# Which of the lutetium-doped crystals reaches the wanted change in volume per atom

This workflow searches 10 lutetium-doped crystals for one whose change in volume per atom equals 0.90 % to within 0.10 %, calculating candidates one after another with PBEsol in the unnamed code.

As a starting point, the workflow draws on earlier calculations of the distance to the site's neighbours, listed here for every candidate.

```
candidate  crystal structure                      defect  mean distance to neighbours (Å)
Au5Sn                    R32  Lu-doped, cell of 24 atoms                           2.9744
CdS                 wurtzite  Lu-doped, cell of 36 atoms                           2.5424
LaAlO3                  R-3c  Lu-doped, cell of 40 atoms                           2.6380
InP              zinc blende  Lu-doped, cell of 32 atoms                           2.6202
Cu2ZnSnS4                I-4  Lu-doped, cell of 32 atoms                           2.5217
TiN                rock salt  Lu-doped, cell of 32 atoms                           2.1919
IrO2                P4_2/mnm  Lu-doped, cell of 24 atoms                           2.1111
TiO2                P4_2/mnm  Lu-doped, cell of 24 atoms                           2.1521
NbN                  WC type  Lu-doped, cell of 36 atoms                           2.2882
CaCdC2O6                 R-3  Lu-doped, cell of 40 atoms                           2.2251
```

The choice is guided by earlier results for lutetium-doped crystals, where the change in volume per atom is mostly smaller when the distance to the site's neighbours is larger.

The first candidate is Lu-doped Cu2ZnSnS4, whose change in volume per atom comes out as 0.44 %.

This is too low, so the next candidate should have a smaller distance to the site's neighbours. The choice is Lu-doped NbN, whose distance to the site's neighbours is 2.2882 Å, and it gives 0.86 %.

Since the result lies within the tolerance around the target of 0.90 %, this crystal is the one sought, and the search is complete.